We look for a crystal among 12 crystals of space group R3 whose minimum direct gap is 3.0 eV, within 0.1 eV. The minimum direct gap is calculated with PBE, using SIESTA, for one candidate after the other.

For each candidate we already have the volume per atom from previous calculations:

| candidate | volume per atom (Å³) |
|---|---|
| LiNbWO6 | 12.13 |
| LiNbMoO6 | 12.22 |
| KLiTa2S6 | 21.64 |
| ScAlIn2O6 | 11.69 |
| ScAl2BiO6 | 10.74 |
| NaLiTaNbO6 | 11.67 |
| YAlIn2O6 | 12.54 |
| MgTiSb2S6 | 22.73 |
| CaTiSb2S6 | 24.21 |
| ScAl2InO6 | 10.34 |
| ScAl2GaS6 | 18.97 |
| ScAlGaInO6 | 11.08 |

Earlier results for crystals of space group R3 show that those with a larger volume per atom mostly have a smaller minimum direct gap. We use this to guide the choice of the next candidate. A first calculation for YAlIn2O6 gives 2.1 eV. That is too low. Moving to a smaller volume per atom, we take ScAl2InO6, whose volume per atom is 10.34 Å³. Its result is 3.2 eV. From a linear estimate, a volume per atom of about 10.74 Å³ should hit the target. Of the remaining crystals, ScAl2BiO6 is closest at 10.74 Å³, and its result is 3.0 eV. Since this is close enough to 3.0 eV, we have found the crystal and stop here after three runs.